Candidates from a set of 11 crystals of space group I-42m that contain tellurium are calculated one at a time with AM05 in SIESTA, until one shows a formation energy of -0.22 eV/atom within 0.02 eV/atom. The table below lists the volume per atom of each candidate from earlier calculations.

```
candidate,volume per atom (Å³)
CdCu2SnTe4,30.400
AlCd2CuTe4,30.585
AlCd2AuTe4,32.049
Mg2GaAgTe4,32.187
CdCu2PbTe4,31.259
GaIn3Te4,30.979
LiAlCd2Te4,32.096
Al3GaTe4,26.688
TiCdCu2Te4,28.840
NaAlCd2Te4,34.155
AlCd2AgTe4,32.178
```

We rely on earlier results for crystals of space group I-42m that contain tellurium, in which a larger volume per atom mostly accompanies a lower formation energy, to select among the candidates.

The search begins with TiCdCu2Te4, which yields -0.15 eV/atom.

Since the result is too high, the next candidate has a larger volume per atom. For CdCu2SnTe4 (30.400 Å³), we obtain -0.08 eV/atom.

The result for CdCu2SnTe4 moves away from the target, against the rule of thumb, so volume per atom alone does not determine the outcome. We continue the search. To bring the value down, we select AlCd2AuTe4, whose volume per atom of 32.049 Å³ is larger, and obtain -0.21 eV/atom.

This crystal is the one sought, and the search ends.